For GaTe (single layer), the question is which share of Ga replaced by In gives an ionisation energy of 5.392 eV within 0.002 eV. It is answered with PBE calculations, run in Quantum ESPRESSO 7.5. The crystal structures had been relaxed with r2SCAN before these calculations. Runs are possible at 0, 33.3, 50, 83.3 and 100 %, and not at any setting in between.

The search starts at 83.3 %, with a result of 5.386 eV. This lies below the target. To see which way the value moves, a second run is made at 33.3 %, which gives 5.298 eV. The value moved away from the target, so the search turns to 100 %, on the other side, which gives 5.396 eV. The search ends without a match. The target, 5.392 eV, lies between the results of the neighbouring settings 83.3 % and 100 %, and both miss it by more than the tolerance. The nearest is 100 % at 5.396 eV, and linear interpolation places the target near 93 %.

Below, the same runs are summarized in a single table, ordered as they were carried out.

```
share replaced (%),ionisation energy (eV)
83.3,5.386
33.3,5.298
100,5.396
```